The aim is to locate the share of Te replaced by S for which Bi2P2Te3 (C2/m) has a density of 6.2 g/cm³, accurate to 0.1 g/cm³, and VASP 6.6.1 calculations at the PBEsol level serve this purpose. It should be kept in mind that the available settings are limited to 0, 33.3, 50 and 83.3 %.

Starting at 33.3 %, one obtains 7.2 g/cm³.

Being too high, the value calls for a second run to find the direction, and at 83.3 % this yields 6.2 g/cm³. This lies within the tolerance, and the search ended there.